# Target formation energy of K2WCl6 (Fm-3m): scan over share of Cl replaced by Br

At which share of Cl replaced by Br does the formation energy of K2WCl6 (Fm-3m) come to -1.0927 eV/atom, within 0.0100 eV/atom? Runs with PBE in GPAW were made to find out. Runs were possible only at the following settings: 0, 16.7, 50, 83.3 and 100 %.

The run at 83.3 % came first and gave -1.1390 eV/atom. The value was too low. With only one run, the direction was unknown, so a second run followed at 50 %, giving -1.2261 eV/atom. The step had led away from the target, and a run on the other side at 100 % gave -1.0969 eV/atom. This met the target of -1.0927 eV/atom: at 100 %, the value was -1.0969 eV/atom, after three runs.